## Selecting the biaxial strain in the (001) plane for a given mean nearest-neighbour distance in Cu2ZnSnS4 (I-4)

This section seeks the biaxial strain in the (001) plane for which Cu2ZnSnS4 (I-4) attains a mean nearest-neighbour distance of 2.3503 Å, allowing a deviation of 0.0008 Å. The mean nearest-neighbour distance is calculated with PET-OMat-S using UPET. Runs were possible at -0.8, 0, +0.8 and +1.6 % only, and the discussion below is confined to these settings.

The first calculation, at −0.8 %, gives 2.3347 Å.

At +0.8 %, the calculation gives 2.3448 Å. This setting was selected because the preceding value was too low and because stretching a crystal usually moves its atoms apart.

A straight line through the last two results reaches the target at about +1.67 %. The nearest available setting is +1.6 %, which gives 2.3499 Å.

With this result, the target of 2.3503 Å is met within the tolerance, and the search concludes after three runs.

For reference, the following table lists every run in the sequence in which it was performed.

```
strain (%)	mean nearest-neighbour distance (Å)
-0.8	2.3347
0.8	2.3448
1.6	2.3499
```